Identifying a crystal with the required band gap among crystals that contain lanthanum

Calculations with PBE in CP2K are carried out on 11 crystals that contain lanthanum, one at a time, to find one with a band gap of 3.36 eV, within 0.20 eV. The crystal structures used in these calculations had previously been relaxed with r2SCAN.

For all candidates, the mean atomic mass is available in advance. The values are as follows.

```
candidate           mean atomic mass (u)
LaYScAlO6 (R3)                        40
LaY5Al2O12 (Cm)                       41
La2Pd4As3P (Amm2)                     96
La3AgSiS7 (P6_3)                      65
LaPd2As2 (I4/mmm)                    100
LaPd2AsP (I4mm)                       92
NaLaSn2O6 (I-42m)                     50
LaNbAlPbO6 (F-43m)                    56
LaYAl2O6 (I-42m)                      38
NaLaZr2O6 (Amm2)                      44
LaOs4Sb12 (Im-3)                     139
```

For crystals that contain lanthanum, previous results indicate that the band gap is mostly smaller where the mean atomic mass is higher. The next candidate is chosen on this basis.

The first calculation is carried out for La3AgSiS7 and yields a band gap of 1.89 eV. As the result is too low, a candidate with a lower mean atomic mass is taken next. For LaYScAlO6 (40 u), the calculation gives 4.52 eV. Fitting a straight line to the last two points gives a mean atomic mass of roughly 51 u for the target. Among the candidates left, NaLaSn2O6, with 50 u, is closest. Its result is 1.87 eV. On a linear estimate from the last two results, the target corresponds to a mean atomic mass of about 44 u. The candidate nearest to this is NaLaZr2O6, at 44 u, and the calculation gives 3.37 eV. This crystal meets the criterion, and no further candidates need to be examined.